## Biaxial strain in the (001) plane as a means to set the density of Ta2NbAsO10 (Amm2)

At which biaxial strain in the (001) plane does the density of Ta2NbAsO10 (Amm2) come to 4.85 g/cm³, within 0.02 g/cm³? This is answered with PET-OMat-S+D3(BJ) in UPET 0.3.1. The available runs are limited to -1.5, 0, +1.5 and +3 %.

Starting at 0 %, the value is 5.04 g/cm³. The next run uses +3 % and gives 4.85 g/cm³. This choice follows from the last result, which was too high, and from the fact that stretching a crystal usually lowers its density. The result is close enough to the target. The search took two runs.